This search looks for the share of Ag replaced by In that gives YAg (CsCl type) a volume per atom of 22.09 Å³, with a tolerance of 0.10 Å³. All runs use LDA in GPAW. Runs are available only at 0, 33.3, 66.7 and 100 %.

The run at 33.3 % comes first and gives 22.90 Å³.

Too high, but the direction is not yet known, so the next run is at 100 %. It gives 24.42 Å³.

Going the other way, to 0 %, gives 22.10 Å³, since the last step was in the wrong direction.

The target of 22.09 Å³ is met within the tolerance, and the search is complete.